### Screening crystals that contain potassium by density

Among 11 crystals that contain potassium, we look for a density of 1.21 g/cm³, within 0.10 g/cm³. Calculations with PBE in the unnamed plane-wave code test the candidates one after another.

For every candidate, the mean atomic mass is known in advance:

| candidate | structure | mean atomic mass (u) |
|---|---|---|
| KF | zinc blende | 29.0 |
| KSb2O5 | P6/mmm | 45.3 |
| KZr2 | P6/mmm | 73.8 |
| KTaO3 | I4mm | 53.6 |
| K2MnRu2 | Ibam | 67.1 |
| K2Ta | cubic Laves | 86.4 |
| KC | P-62m | 25.6 |
| KF | CsCl type | 29.0 |
| KTaO3 | P6/mmm | 53.6 |
| KSc2 | rutile | 43.0 |
| KI2 | Pn-3m | 97.6 |

For crystals that contain potassium, earlier results help. When the mean atomic mass is higher, the density is mostly higher as well. The choice follows this trend.

1. For KI2, the first candidate, the calculation gives 1.99 g/cm³.
2. Above target, so the search turns to a lower mean atomic mass. K2Ta has 86.4 u and gives 4.58 g/cm³.
3. For K2Ta, the value went the wrong way. So mean atomic mass alone does not decide the result. We continue. Since the value is too high, I choose a crystal with a lower mean atomic mass, namely KF (zinc blende) at 29.0 u. Its result is 1.83 g/cm³.
4. Too high. We move to a lower mean atomic mass and pick KC (25.6 u). The result is 1.18 g/cm³.

The result matches 1.21 g/cm³ within the tolerance. The search among the crystals stops here.